## Lattice parameter a of ZrO2 (P4_2/nmc) as a function of share of Zr replaced by Hf

At which share of Zr replaced by Hf does the lattice parameter a of ZrO2 (P4_2/nmc) reach 3.568 Å, within 0.001 Å? PBEsol calculations in the unnamed plane-wave code are used to find out. No settings other than 0, 25, 50, 75 and 100 % can be run.

A first calculation at 0 % returns 3.584 Å. Since the first run, at the extreme setting, came out too high, the search can only move in one direction. 50 % comes next and gives 3.576 Å. A linear estimate from the last two points gives about 100 %. The closest setting available, 100 %, gives 3.567 Å. With the result this close to 3.568 Å, within the tolerance, no further runs are needed. The search took three runs.